Searching crystals of 5 elements for a target formation energy

Here 10 crystals of 5 elements are searched for a formation energy of -1.1323 eV/atom, within 0.1000 eV/atom, with one candidate at a time calculated by PBE in the unnamed plane-wave code.

For every candidate the mean atomic mass is already known, as listed below.

```
candidate               mean atomic mass (u)
BaSrZrTiO6 (F-43m)                     46.00
Al3In3Bi3As2P (Cm)                    102.76
In2Tl2CdAs4Se (R3m)                   112.95
MgZnCd4PdPt (Fmm2)                    105.10
MnAlGaFeF10 (Cm)                       28.39
AlGaIn3As3N2 (Cm)                      69.39
SrCaTi4Pb2O12 (I4/mmm)                 46.28
BaSrZrHfO6 (Pmmm)                      59.07
Hf3SnTeSe2S5 (Cm)                      91.67
ZnCdGeSnO6 (R3)                        46.51
```

For crystals of 5 elements, earlier results indicate that the formation energy is mostly higher where the mean atomic mass is higher. The search uses this as a guide. First comes BaSrZrHfO6, with a formation energy of -3.2842 eV/atom. With the result below the target, MgZnCd4PdPt is chosen for its higher mean atomic mass of 105.10 u. It gives -0.2317 eV/atom. Linear estimation from the last two results suggests a mean atomic mass of about 91.52 u. Nearest among those left is Hf3SnTeSe2S5, with 91.67 u, which gives -1.0943 eV/atom. Since this is within the tolerance of the target value, this crystal is the one that was looked for, found after three runs.